The question was at which share of I replaced by Te the maximum gap near the Fermi level of CdHgI4 (P-4m2) reached 0.59 eV, within 0.04 eV. We answered it with PBE+D3(BJ) calculations in VASP 6.6.1. The available settings were 0, 6.25, 12.5 and 25 %. No others could be used.

At 6.25 %, the first run gave 1.08 eV. That was too high. One run did not show which way to go, so we tried 12.5 %. It gave 0.72 eV. We had moved the right way, though not enough. A run at 25 % gave 0.58 eV. This lay within the tolerance of the target, so we stopped. The runs, interpolated, put exactly 0.59 eV at about 24.11 %.